Control of the pressure to set the lattice parameter c of CrB2 (P6/mmm)

Calculations with MACE-MPA-0 (MACE) are used to find the pressure that brings the lattice parameter c of CrB2 (P6/mmm) to 2.9105 Å, within 0.0030 Å. Calculations are available only at the following settings: 0, 4, 8 and 16 GPa.

An initial run at 0 GPa gives 2.9308 Å. The result so far is too high. Given that pressure usually shortens the lattice parameters, 8 GPa is chosen next and yields 2.8951 Å.

The linear estimate is 4.5 GPa. The nearest setting, 4 GPa, is calculated next and gives 2.9115 Å. This meets the target of 2.9105 Å within tolerance, and the search stops.